**Crystals that contain bismuth: matching a target formation energy**

Target: a formation energy of -3.21 eV/atom, within 0.10 eV/atom. The candidates are 12 crystals that contain bismuth. Their formation energy is calculated one by one with LDA in VASP. For each candidate, the volume per atom is known from previous calculations. The table collects these values.

```
candidate	structure	volume per atom (Å³)
BaCa2Bi2	P-3m1	38.090
TaPb2BiO6	Fm-3m	15.038
Sr4BiSb	I4mm	35.642
LaAl2BiO6	P4_2/mcm	10.477
ScBiO3	P3m1	12.759
Ba2Bi2Se5	P-3m1	30.351
LiTi2BiO6	R3	10.951
AlGa4Bi3P2	R3m	26.150
Sr2TaBiO6	I4/m	14.290
InIrBi	half-Heusler	22.355
AgBiSe2	R3m	28.783
LiBiSe2	P4mm	23.535
```

Earlier results cover crystals that contain bismuth. In them, a higher formation energy usually accompanies a larger volume per atom. That trend guides which candidate comes next.

1. A first calculation for Sr2TaBiO6 gives -2.89 eV/atom.
2. The result is too high. Next comes LiTi2BiO6, with a smaller volume per atom of 10.951 Å³. Its value is -2.82 eV/atom.
3. For LiTi2BiO6, the value went the wrong way. The rule of thumb failed here. The volume per atom alone does not decide. The search continues. A result above the target was obtained, so LaAl2BiO6 was selected, having a smaller volume per atom of 10.477 Å³. The calculation gave -3.14 eV/atom.

The match is found. The search ends here, after three runs.